For AlP (R-3m), we looked for the share of P replaced by As at which the lattice parameter c was 6.9079 Å, give or take 0.0100 Å. We ran LDA in CP2K 2026.2 at one setting after another. We restricted ourselves to 0, 25, 50, 75 and 100 %, because no calculations could be carried out at any other setting.

As a starting point we chose 0 %. The result was 6.8526 Å. We had started at one end of the range, and the result there was already too low. Because no setting lay further out on that side, the search could only continue in the other direction. The next run used 25 % and returned 6.9140 Å. This met the target of 6.9079 Å within the tolerance, so we stopped. If we interpolated between our runs, exactly 6.9079 Å would come at about 22.5 %.